Calculations at the HSE06@PBE level in GPAW are used here to find, one by one, which of 11 crystals of space group Cm has a band gap of 1.020 eV, within 0.090 eV. All structures come from an earlier relaxation with PBE. The mean atomic mass is already known for each candidate and is listed below.

```
candidate    mean atomic mass (u)
Al4SbAs2P                   51.31
Al4GaBAs6                   53.17
CsRbNa2H4O4                 27.70
K4P3Br3                     48.90
ZnSn2O3                     58.47
AlGaSbP                     62.36
Zn4CdO5                     45.39
Pb4TeS3                    131.57
Al5GaAs3P3                  43.53
AlGa3B2P6                   36.97
AlGa7N8                     39.19
```

Guiding the choice is a rule from earlier results for crystals of space group Cm: as mean atomic mass rises, band gap mostly falls. The first candidate is CsRbNa2H4O4, with a band gap of 4.102 eV. Since the result is too high, Pb4TeS3 is chosen next for its higher mean atomic mass of 131.57 u, and it gives 0.888 eV. Too low. Next is ZnSn2O3, whose mean atomic mass of 58.47 u is lower, with a result of 1.821 eV. Too high. Next is AlGaSbP, whose mean atomic mass of 62.36 u is higher, with a result of 1.077 eV. Being within the tolerance, this crystal concludes the search.